### Matching a set minimum direct gap within crystals of four elements

The search covers 9 crystals of four elements and seeks a minimum direct gap of 1.207 eV, within 0.030 eV, using LDA in FLEUR for one candidate after another. The crystal structures come from an earlier relaxation with a different method, rVV10. The candidates and their known mean atomic masses are as follows.

| candidate | mean atomic mass (u) |
|---|---|
| CaAlSiH (P3m1) | 24 |
| ScGe2SbS5 (P3m1) | 52 |
| PbAs2Te2S2 (R-3m) | 97 |
| ScGe2SbTe5 (P3m1) | 106 |
| ScGe2SbSe5 (P3m1) | 79 |
| GeSnTeSe (R3m) | 99 |
| CdPbPF (P4/nmm) | 92 |
| SrAlSiH (P3m1) | 36 |
| SnBiSbS4 (R3m) | 83 |

Among crystals of four elements, a higher mean atomic mass mostly goes with a smaller minimum direct gap, according to earlier results. The search uses this to choose candidates.

The first result, for ScGe2SbSe5, is 0.653 eV.

Too low. A candidate with a lower mean atomic mass follows, namely SrAlSiH at 36 u, and yields 1.235 eV.

SrAlSiH gives 1.235 eV and thus meets the target. This ends the search after two runs.